# Net spin moment per atom as a selection criterion for films that contain manganese

A crystal is sought among 9 films that contain manganese whose net spin moment per atom lies within 0.030 μB of 1.487 μB. The candidates are calculated in turn with r2SCAN, run in VASP 6.6.1. The structures used here come from an earlier relaxation with PBE.

Values of density of states near the Fermi level, known from earlier calculations, are as follows for each candidate.

| candidate | crystal structure | film | DOS within 0.2 eV of the Fermi level (states/eV per atom) |
|---|---|---|---|
| MnGaGe(100) | P4/nmm | 9.9 Å | 0.5 |
| Mn3Sn(0001) | P6_3/mmc | 8.6 Å | 0.8 |
| SrMnPbO4(001) | – | 12 Å, Pb at the surface | 0.1 |
| Mn3CrB4(001) | – | 8 Å, Cr at the surface | 0.5 |
| Mn3Al5Fe2Ge5(100) | – | 10 Å, Fe at the surface | 0.4 |
| YMnAs2(100) | P4/nmm | 3.9 Å | 0.6 |
| CaMnBi2(100) | P4/nmm | 9.1 Å | 0.5 |
| MnGe(001) | P2_13 | 7.1 Å | 0.6 |
| MgMnGe(100) | P4/nmm | 9.7 Å | 0.4 |

Earlier results for films that contain manganese show that those with a higher density of states near the Fermi level mostly have a larger net spin moment per atom. This guides the choice of candidates.

The search begins with Mn3CrB4(001), and the result is 1.099 μB. A candidate with a higher density of states near the Fermi level should bring the value up. The next one is MnGe(001), whose density of states near the Fermi level is 0.6 states/eV per atom, and it gives 1.488 μB. This matches the target of 1.487 μB within the tolerance. The crystal sought has been found.